# Target band gap of GaTe (single layer) and the corresponding strain along the line at right angles to a shortest lattice vector under uniaxial stress

At what strain along the line at right angles to a shortest lattice vector under uniaxial stress does GaTe (single layer) have a band gap of 1.21 eV, within 0.02 eV? This is determined by calculation, using WC in FLEUR. The crystal structures were relaxed beforehand with PBE. For this study, calculations are possible at 0, +1.5, +3 and +6 % and at no other setting.

The initial run was made at 0 % and gave 1.38 eV. Because the first setting was at the edge of the range and its value was too high, the remaining settings all lie in one direction. +1.5 % follows and returns 1.30 eV. The last two runs, joined by a straight line, point to about +3.2 %. The run at +3 %, the nearest available, gives 1.22 eV. The value falls within tolerance, which concludes the search after three runs.

The following table summarises every run, in the sequence in which each was made.

```
strain (%),band gap (eV)
0,1.38
1.5,1.30
3,1.22
```